Among 11 crystals of space group C2 that contain oxygen, a crystal with a Young's modulus of 140 GPa, within 4 GPa, was sought. Candidates were calculated one after another using PBEsol in VASP 6.6.1.

Values of formation energy for each candidate, taken from earlier calculations, were as follows.

| candidate | formation energy (eV/atom) |
|---|---|
| Si2CO6 | -2.231 |
| Mg3ZnSi4O12 | -2.762 |
| Li4YTaO6 | -2.723 |
| SiGeS2O2 | -1.345 |
| Si2GeO6 | -2.479 |
| LiCu4BiO4 | -0.867 |
| MgZn5O6 | -1.687 |
| V2ZnCdO7 | -2.022 |
| Sc2AlInSi4O14 | -2.946 |
| BPS2O2 | -1.226 |
| B3SbO6 | -2.232 |

In earlier results for crystals of space group C2 that contain oxygen, a lower Young's modulus was mostly found where the formation energy was higher. This trend guided the search.

1. Sc2AlInSi4O14 was calculated first and gave 154 GPa.
2. Being too high, the value called for a crystal with a higher formation energy. Li4YTaO6, at -2.723 eV/atom, was chosen and gave 113 GPa.
3. A straight line through the last two results gave about -2.870 eV/atom for the formation energy at the target. The candidate left closest to this was Mg3ZnSi4O12, at -2.762 eV/atom, and it gave 142 GPa.

Its result lay close enough to the target of 140 GPa, so this was the crystal that was looked for.